The goal is a maximum atomic spin moment of 1.6 μB for Mn3SnN (R-3m), give or take 0.1 μB. The question is what pressure gets there. We use PBE calculations in VASP to find out. Runs were possible at a fixed set of settings only. These were 0, 4, 8, 12 and 16 GPa.

The search begins at 16 GPa, with a result of 1.3 μB. The search began at an extreme setting. The result came out too low. Only settings on one side can raise it, so 12 GPa is next. The new value is 1.4 μB.

A straight line through the last two runs hits the target at about 4.0 GPa. The nearest available setting is 4 GPa. It gives 2.4 μB. The target lies between the results at 4 GPa and 12 GPa. So we try 8 GPa, which lies in between. It gives 1.6 μB. The target is reached at 8 GPa, where the result is 1.6 μB.